Finding the share of Se replaced by S at which CdSe (zinc blende) reaches a given band gap

We want to find the share of Se replaced by S that brings the band gap of CdSe (zinc blende) to 0.824 eV, with a tolerance of 0.030 eV, using PBEsol calculations in FLEUR. In this exercise the calculations can be carried out only at the settings 0, 25, 50, 75 and 100 %, so the answer must be chosen from among these values.

At 0 %, the starting point, the result is 0.473 eV. The value from the first run, made at an extreme setting, is too low. Because no setting lies further out on that side, the search must turn toward the others, and the next run, with 25 %, gives 0.576 eV. A linear estimate from the last two points puts the target at roughly 85 %, so the next run is at 75 %, the nearest setting we can use. It yields 0.836 eV. This is within the tolerance of the target, so the search ends here.